A search over crystals that contain selenium for a chosen value of maximum zone-centre phonon frequency without LO shift

Our task is to find, among 11 crystals that contain selenium, a crystal whose maximum zone-centre phonon frequency without LO shift is 214.31 cm⁻¹, within 7.00 cm⁻¹. Each candidate is calculated in turn with AM05, using SIESTA. Earlier calculations give the following values of volume per atom for the candidates.

```
candidate	structure	volume per atom (Å³)
Pb2SeS	P-4m2	37.69
Sc2SeO2	I4/mmm	14.53
ZnHgSe2	R3m	25.68
CdPbSeS	R3m	24.32
YSe	rock salt	23.39
Sn3Te2Se	P-3m1	30.19
Mg3HgSe2S2	Cmm2	25.36
CdSnPb2Se4	R3m	26.98
ZnCd3Se4	Cmmm	21.55
Hg3SeS2	Imm2	26.32
Zn5TeSe2S2	I-4m2	22.80
```

For crystals that contain selenium, earlier results suggest that volume per atom and maximum zone-centre phonon frequency without LO shift mostly move in opposite directions. A candidate with a larger volume per atom is therefore likely to have a lower maximum zone-centre phonon frequency without LO shift, and we choose accordingly. The first candidate is ZnCd3Se4, and its maximum zone-centre phonon frequency without LO shift comes out as 222.51 cm⁻¹. The value lies above the target. Moving to a larger volume per atom, we calculate YSe, whose volume per atom is 23.39 Å³, and get 211.66 cm⁻¹. The search is finished, since this crystal comes close enough to 214.31 cm⁻¹. It took two runs.